Searching among crystals that contain germanium for a particular density

Which of 10 crystals that contain germanium has a density of 5.692 g/cm³, within 0.200 g/cm³? I calculated the density with PBE in VASP 6.6.1, one candidate at a time. The table gives the mean atomic mass of each candidate, which I knew beforehand:

| candidate | structure | mean atomic mass (u) |
|---|---|---|
| Li2GeO3 | Cmc2_1 | 22 |
| WMoSi2Ge2 | Amm2 | 80 |
| HfGe3Sn4 | P3m1 | 109 |
| BaGaGeH | P3m1 | 70 |
| SiGeO4 | Pmn2_1 | 27 |
| SiGe3O8 | Pmm2 | 31 |
| PdPtGe2 | Pmc2_1 | 112 |
| Ti3Pd2PtGe3 | Amm2 | 85 |
| PtRuSiGe | Pmc2_1 | 99 |
| Ge3Pb3C2 | R3m | 108 |

In earlier results for crystals that contain germanium, a higher mean atomic mass is mostly paired with a higher density. I used that pattern to decide which candidate to try.

The first candidate is PdPtGe2, and its density comes out as 11.071 g/cm³.

That is too high, so next comes a crystal with a lower mean atomic mass: SiGe3O8, with 31 u. It gives 5.556 g/cm³.

That value is what I was looking for, so the search ends with this crystal.